The strain along [0001] under uniaxial stress that gives Ga2SbAs (R3m) a chosen uniaxial stress

The target is a uniaxial stress of 1.624 GPa for Ga2SbAs (R3m), within 0.400 GPa. The setting to vary is strain along [0001] under uniaxial stress. Each run uses r2SCAN in VASP. The settings at which a calculation may be performed are restricted to -3, -1.5, +1.5 and +3 %.

The first result is -3.623 GPa. It comes from the run at -3 %. So far the result was too low. It is known that more stretching needs more tensile stress. That pointed to -1.5 % as the next setting. The run gave -1.826 GPa. The last two runs give a straight line. That line hits the target at roughly +1.4 %. So the next run is at +1.5 %. It yields 1.743 GPa. This result is within the tolerance. In total the search used three runs.